## Which of the crystals of three elements has the required maximum zone-centre phonon frequency without LO shift

Problem: find one of 12 crystals of three elements with a maximum zone-centre phonon frequency without LO shift of 226 cm⁻¹, allowing 20 cm⁻¹. Calculations use MACE-MPA-0 in MACE, one candidate at a time.

From earlier calculations, the candidates have the following volume per atom:

| candidate | structure | volume per atom (Å³) |
|---|---|---|
| Ba2TiTe4 | I4/mmm | 36.56 |
| NbAsO4 | P-4m2 | 11.49 |
| ZnAlPd | half-Heusler | 17.54 |
| Pd4GeSn | P-6m2 | 16.42 |
| InCu4Ag | P-6m2 | 14.88 |
| PtRhO4 | Cmmm | 11.15 |
| MnFeGe4 | I422 | 15.04 |
| TiCdN2 | I-42d | 14.11 |
| AgAuBi2 | Immm | 26.39 |
| Hf5NbN6 | P-3m1 | 11.55 |
| La2MnAl8 | P4/mmm | 20.27 |
| NbMnO4 | Cmmm | 11.90 |

For crystals of three elements, earlier results indicate that the maximum zone-centre phonon frequency without LO shift is mostly lower where the volume per atom is larger. The choice of candidates follows this trend.

1. The first candidate is NbMnO4. Its maximum zone-centre phonon frequency without LO shift comes out as 721 cm⁻¹.
2. This result is too high. A crystal with a larger volume per atom is tried next. That is AgAuBi2, with a volume per atom of 26.39 Å³. It gives 128 cm⁻¹.
3. The result falls short of the target. We therefore choose ZnAlPd, whose volume per atom is smaller (17.54 Å³), and obtain 224 cm⁻¹.

The result meets the target of 226 cm⁻¹, so this is the crystal that was looked for.